Screening crystals of three elements for a target volume per atom

The task is to find, among 10 crystals of three elements, a crystal with a volume per atom of 15.779 Å³, within 0.700 Å³. Candidates are calculated one at a time with LDA in GPAW.

For every candidate, the mean atomic mass is known in advance, as listed here.

| candidate | mean atomic mass (u) |
|---|---|
| YHfC2 (R-3m) | 72.85 |
| YZrHf2 (Pmm2) | 134.28 |
| Cu3AuAs2 (P-4m2) | 89.58 |
| In2BiAs (I-42d) | 128.39 |
| VRuGe (P-6m2) | 74.88 |
| ZrPtSi (Pnma) | 104.80 |
| MgNi3C (Pm-3m) | 42.48 |
| Pb2TeSe (P4/mmm) | 155.24 |
| Al3InSb4 (P-43m) | 85.35 |
| Pt4Si3Ge5 (P-43m) | 102.31 |

The choice of candidates follows a trend seen in earlier results for crystals of three elements, where a higher mean atomic mass mostly goes with a larger volume per atom.

1. The first candidate is YZrHf2, with a calculated volume per atom of 22.731 Å³.
2. With the result too high, the search turns to a lower mean atomic mass. ZrPtSi, with 104.80 u, gives 15.758 Å³.

The result agrees with the target of 15.779 Å³ within the tolerance. The search ends with this crystal.